### Selecting a crystal by maximum gap near the Fermi level among germanium-doped crystals

Here, 9 germanium-doped crystals are candidates, and the task is to find one whose maximum gap near the Fermi level is 0.712 eV, within 0.100 eV. Maximum gap near the Fermi level is calculated for each in turn with LDA in Quantum ESPRESSO.

Each candidate's distance to the site's neighbours, known from earlier calculations, is given in the following table.

| candidate | crystal structure | defect | mean distance to neighbours (Å) |
|---|---|---|---|
| GaIn5P6 | Pm | Ge-doped, cell of 24 atoms | 2.389 |
| Al2AsP | P-4m2 | Ge-doped, cell of 32 atoms | 2.414 |
| AlInO3 | R3c | Ge-doped, cell of 40 atoms | 2.067 |
| ZnAlInS4 | I-4 | Ge-doped, cell of 35 atoms | 2.395 |
| Ga5AsP4 | R3m | Ge-doped, cell of 30 atoms | 2.381 |
| Al5Ga3N8 | Cm | Ge-doped, cell of 32 atoms | 1.952 |
| GaAlN2 | P3m1 | Ge-doped, cell of 36 atoms | 1.899 |
| Sc2AlInO6 | R3 | Ge-doped, cell of 40 atoms | 1.924 |
| Al4Ga2As5P | P3m1 | Ge-doped, cell of 36 atoms | 2.411 |

In earlier results for germanium-doped crystals, crystals with a larger distance to the site's neighbours mostly show a smaller maximum gap near the Fermi level, and the candidates are chosen accordingly.

1. The search begins with Ge-doped Sc2AlInO6, which gives 3.298 eV.
2. Too high. Next comes Ge-doped Al4Ga2As5P, whose distance to the site's neighbours is larger at 2.411 Å, and it gives 0.617 eV.

The search is complete, since this crystal's result is within the tolerance.